Which of 9 crystals that contain magnesium has a volume per atom of 26.056 Å³, within 0.500 Å³? We calculate the volume per atom one candidate at a time with PBE in GPAW.

The candidates and their mean atomic mass, which is known in advance, are as follows.

```
candidate          mean atomic mass (u)
MgCdMo2O8 (P2)                    38.05
MgPb2Te2Se (I4mm)                128.81
MgHg3Ge2Se8 (C2)                 100.22
MgCdSeS (R3m)                     61.94
MgSnTeSe (P4/mmm)                 87.40
LiMg2Ga (Heusler)                 31.32
Mg4SiGe (R-3m)                    32.99
MgZnSi (P-6m2)                    39.26
Y2MgP2Br2 (R3m)                   60.55
```

We let earlier results for crystals that contain magnesium guide the choice. In those, the ones with a higher mean atomic mass mostly have a larger volume per atom.

The search begins with MgPb2Te2Se, which gives 30.765 Å³. With the result above the target, the next choice is MgHg3Ge2Se8, which has a lower mean atomic mass of 100.22 u. Its result is 27.923 Å³. A linear estimate from the last two results points to a mean atomic mass near 81.44 u. Among those left, MgSnTeSe is closest with 87.40 u, and its result is 27.265 Å³. A straight line through the last two results puts the target at a mean atomic mass of about 63.84 u. Of the crystals left, MgCdSeS comes nearest, at 61.94 u, and gives 26.285 Å³. That lies close enough to 26.056 Å³, so this is the crystal the search was meant to find.